The question here is which pressure gives AgAu4Pd (P-6m2) a lattice parameter a of 4.5462 Å, to within 0.0060 Å. Calculations with PET-MAD-S 1.6, run in UPET 0.3.1, are used to answer it. Within this protocol, a run can be made at each of 0, 3, 6, 9 and 12 GPa, and at no setting outside this list.

Run 1 is made at 0 GPa. It gives 4.6722 Å. So far the result is too high. It is known that pressure usually shortens the lattice parameters. The search therefore continues with 6 GPa, and the calculation returns 4.6019 Å. A linear estimate from the last two points puts the target near 10.8 GPa, so the run is made at 12 GPa, the closest setting available, and gives 4.5466 Å. The deviation from the target is now within the tolerance. The search therefore ends after three runs.